The study searches 13 crystals of three elements for one with an elastic constant C11 of 83.4 GPa, within 10.0 GPa. We compute the elastic constant C11 for one candidate after another, using r2SCAN in VASP. From earlier calculations, the volume per atom of each candidate is known:

```
candidate                   volume per atom (Å³)
Mg2TeS (I-42d)                            27.582
Y3TlC (Pm-3m)                             23.668
ZrTaC2 (P4/mmm)                           11.999
CuSbN2 (I-42d)                            13.332
GeSnTe2 (P4/mmm)                          29.552
CsCdCl3 (cubic perovskite)                29.098
Ca3GeN (Pm-3m)                            22.146
ScTlSe2 (R-3m)                            26.216
ZrFe2Sn (Heusler)                         14.890
NbCu3S4 (I-42m)                           18.668
ScIn3N4 (Pm-3m)                           12.407
MnCo2Sb (Heusler)                         13.324
LuNiBi (half-Heusler)                     21.452
```

Earlier work on crystals of three elements shows the elastic constant C11 mostly falling as the volume per atom rises, so candidates with a larger volume per atom are expected to have a lower elastic constant C11.

The search starts with Mg2TeS and yields 61.1 GPa. The value falls short, so we move to ScTlSe2, with a smaller volume per atom of 26.216 Å³. It returns 87.4 GPa. It is the crystal the search is after, so no further candidate is checked.